Tuning the maximum zone-centre phonon frequency without LO shift of Ag2O (CdI2 type) by biaxial strain in the (0001) plane

We want the biaxial strain in the (0001) plane at which Ag2O (CdI2 type) has a maximum zone-centre phonon frequency without LO shift of 308.64 cm⁻¹, to within 1.00 cm⁻¹. To find it we run PBEsol in VASP 6.6.1 at several settings. The setup allows runs at 0, +1.5, +3 and +4.5 % and at nothing in between.

Our first setting is 0 %. It gives 328.95 cm⁻¹. The first run sat at one end of the available range and came out too high, so only settings on one side remain. The next run uses +3 % and gives 316.69 cm⁻¹. A linear estimate from the last two runs points to about +5.0 %. We run at the closest available setting, +4.5 %, and get 309.10 cm⁻¹. That is close enough to 308.64 cm⁻¹ to count, so the search ends after three runs.

All runs from the steps above are gathered here in order of execution.

```
strain (%)  max. phonon at Γ, no LO shift (cm⁻¹)
0                                         328.95
3                                         316.69
4.5                                       309.10
```